The search looked for a longitudinal speed of sound of 3.596 km/s, within 0.100 km/s, among 12 crystals that contain sulfur. Each candidate was calculated in turn in UPET 0.3.1 at the PET-OMAD-S level.

The candidates are listed below with their known mean atomic mass.

```
candidate	structure	mean atomic mass (u)
YVS4	I4_1/amd	44.68
LiIn2BiSeS	Imm2	92.77
Mg4Se3S	Pm-3m	45.77
Pb10SeS9	C2/m	121.98
Cu2HgSnTeSeS2	Cm	89.64
Ca3MgS4	Pm-3m	34.10
Zn3CdTeS3	P3m1	66.54
Li2S	antifluorite	15.31
ZnBeS2	P3m1	34.63
Hg5Se2S3	I-4m2	125.71
NaScTeS	R3m	56.90
YPb3S4	Pm-3m	104.84
```

The choice of candidates followed earlier results for crystals that contain sulfur, in which a higher mean atomic mass mostly came with a lower longitudinal speed of sound. The calculation for Hg5Se2S3, the starting candidate, gave 3.034 km/s. Since the value fell short of the target, the next candidate was YPb3S4, with a lower mean atomic mass of 104.84 u. Its result was 3.553 km/s. This crystal matched the target of 3.596 km/s, and the search was ended after two runs.